Calculations with PBE+D3(BJ) in VASP 6.6.1 are used to find the biaxial strain in the (100) plane at which NbW3Te3Se5 (Cm) attains a density of 8.687 g/cm³, to within 0.020 g/cm³. Calculations are available only at the settings 0, +1, +2 and +3 %.

Starting at 0 %, the calculation returns 9.081 g/cm³. Physical reasoning fixes the next step. The present value is too high, and stretching a crystal usually lowers its density, so the search continues with +2 %, giving 8.823 g/cm³.

By a linear estimate through the last two points, the target lies at about +3.1 %. The next run therefore uses +3 % and gives 8.688 g/cm³. This satisfies the tolerance, which concludes the search.